Finding the pressure that gives ZnPbTe2 (I4/mcm) a target change in volume per atom

At which pressure does the change in volume per atom of ZnPbTe2 (I4/mcm) come to -5.604 %, within 0.200 %? To answer this, AM05 calculations are run in SIESTA at several settings. Runs are available only at the following settings: 1, 2, 3 and 4 GPa.

The search starts at 1 GPa, where the result is -2.119 %.

With the first run at the edge of the available settings already too high, the search can only continue in one direction. It proceeds to 3 GPa, where the result is -5.504 %.

With this result inside the tolerance, the workflow stops, having used two runs in total.